Selection among crystals that contain carbon by band gap

Which of 12 crystals that contain carbon has a band gap of 8.370 eV, within 0.300 eV, is determined by calculating the band gap of one candidate at a time with G0W0@HSE06 in VASP. The calculations used structures previously relaxed with HSE06+D3. The table below gives the known mean atomic mass of every candidate.

| candidate | structure | mean atomic mass (u) |
|---|---|---|
| Te2C | Pbcn | 89.07 |
| H4CN2O | Pnma | 7.51 |
| H4SeCN2 | Pmc2_1 | 15.38 |
| RuC3Br2O3 | C2/m | 38.32 |
| CO2 | P4_2/mnm | 14.67 |
| H4CN2O | P-42_1m | 7.51 |
| CO2 | rutile | 14.67 |
| Se2C | Pbcn | 56.65 |
| H4CSN2 | Pmc2_1 | 9.51 |
| H5C9SClO | P-1 | 11.57 |
| TeCO | R3m | 51.87 |
| CO2 | Pbcn | 14.67 |

For crystals that contain carbon, earlier results indicate that the band gap is mostly smaller where the mean atomic mass is higher. This trend is used to select the next candidate.

1. The first calculation, for H5C9SClO, gives 3.344 eV.
2. With the value too low, the next choice is H4CN2O (Pnma), whose mean atomic mass of 7.51 u is lower. The calculation gives 8.371 eV.

This lies within the tolerance, which identifies this crystal as the one sought.